# The mean nearest-neighbour distance of crystals that contain oxygen: a screening study

To identify which of 10 crystals that contain oxygen has a mean nearest-neighbour distance of 2.0834 Å, within 0.0100 Å, candidates are calculated singly with MACE-MPA-0 in MACE. For every candidate, the mean atomic mass is known in advance, as listed here.

```
candidate                  mean atomic mass (u)
AlInO3 (cubic perovskite)                    38
LaGaO3 (Pnma)                                51
Ba2ZrNbO6 (Fm-3m)                            55
CaLaBi2O6 (Fm-3m)                            69
LaTa2AlO8 (P2)                               55
TaFeSnPbO6 (F-43m)                           66
LiTaO2 (P6_3/mmc)                            55
Sr2HfSnO6 (P4/mbm)                           57
MgCd2SnO4 (P3m1)                             54
Hf3Si4GeO16 (P1)                             41
```

As a guide, earlier data on crystals that contain oxygen show that the mean nearest-neighbour distance is mostly larger for those whose mean atomic mass is higher.

First, AlInO3 is calculated. Its mean nearest-neighbour distance is 2.0219 Å. The result is too low. The next candidate, Hf3Si4GeO16, has a higher mean atomic mass (41 u) and gives 1.7065 Å. The result of Hf3Si4GeO16 did not follow the working rule and moved away from the target. Other factors besides the mean atomic mass are involved, and further candidates are calculated. Since the value falls short of the target, a crystal with a higher mean atomic mass is chosen next. This is TaFeSnPbO6, at 66 u, which gives 2.1763 Å. Too high. Moving to a lower mean atomic mass, the next candidate is Sr2HfSnO6 (57 u), with a result of 2.1824 Å. The result for Sr2HfSnO6 moved away from the target, contrary to the working rule, so the mean atomic mass does not determine the outcome alone. The search continues. With the result too high, the search turns to a lower mean atomic mass. LaGaO3, with 51 u, gives 2.0899 Å. This crystal therefore meets the criterion, and the search stops after five runs.